At what pressure does the minimum direct gap of MgZn5S6 (Cm) come to 2.270 eV, within 0.020 eV? Calculations with PBE in CP2K 2026.2 answer this. The available settings are limited to 0, 2, 4, 6 and 8 GPa.

We start at 0 GPa and get 2.143 eV. The value from the first run, made at one end of the range of settings, is too low. The remaining candidates all lie on one side of it. Taking 2 GPa next, we get 2.263 eV. The result falls within the tolerance, so the search is finished after two runs.